The question was at which biaxial strain in the (0001) plane the density of NbVN2 (P-6) reached 7.3 g/cm³, within 0.1 g/cm³. We answered it with PBEsol calculations in the unnamed code. The available settings were -3, -1.5, 0, +1.5 and +3 %. No others could be used.

At 0 %, the first run gave 7.5 g/cm³.

Stretching a crystal usually lowers its density. The value so far was too high, so this fixed the side to search. We ran +1.5 % and obtained 7.3 g/cm³. The result was close enough to the target of 7.3 g/cm³. The search ended after two runs.